## Finding a target volume per atom among crystals that contain germanium

Target: volume per atom equal to 22.7 Å³ within 0.5 Å³, among 11 crystals that contain germanium. Method r2SCAN, code unnamed, one candidate per run. Known beforehand for each candidate is its mean atomic mass:

```
candidate    structure  mean atomic mass (u)
LuNbSiGeO8       I-4m2                  41.4
Y4Pt4Ge3Sn       P-43m                 122.7
MgZnGe2O6           R3                  33.1
Co4Si3Ge          P2_1                  49.1
Si3Ge5Sn2        I-4m2                  68.5
SrGeCO            P3m1                  47.1
Ge3N4            I-43d                  39.1
SiGeC             C2/m                  37.6
Si3GeSn2Sb8         Pm                  97.7
TaGe              Cmcm                 126.8
TiSiGe2N4          I-4                  34.7
```

Previous results for crystals that contain germanium say that a higher mean atomic mass mostly means a larger volume per atom, at least within this group. The search relies on that. First candidate: Ge3N4, with a volume per atom of 11.3 Å³. Since the value is too low, a higher mean atomic mass is needed. Y4Pt4Ge3Sn, with 122.7 u, gives 22.6 Å³. That is close enough to 22.7 Å³ to be within the tolerance, so this crystal is the one sought.